Calculations with MACE at the MACE-MPA-0 level are used to find the strain along [110] under uniaxial stress at which SrSnO3 (I4/mcm) has a volume per atom of 13.54 Å³ ± 0.01 Å³. Calculations are available only at -3.6, -2.4, -1.2 and 0 %.

Starting value: 13.46 Å³ at -3.6 %.

-2.4 % is chosen next. The value so far is too low, and stretching a crystal usually gives it more volume. The run with -2.4 % gives 13.54 Å³.

That lies within the tolerance, so no further runs are made.